# Adjusting pressure to reach a set density for SrFe2As2 (I4/mmm)

Question: at which pressure does the density of SrFe2As2 (I4/mmm) reach 7.19 g/cm³, within 0.04 g/cm³? Answered by calculations with PET-OMAD-S in UPET 0.3.1. The calculations can be done at 0, 2.5, 5 and 10 GPa and at no other settings.

Run 1, at 0 GPa, gives 6.67 g/cm³. With the value too low, 2.5 GPa is taken next, since pressure raises the density. Obtained: 6.95 g/cm³. Straight-line estimate: 4.6 GPa. Next run at the nearest available setting, 5 GPa. Result 7.16 g/cm³. That meets the target 7.19 g/cm³ within tolerance. Search stopped after three runs.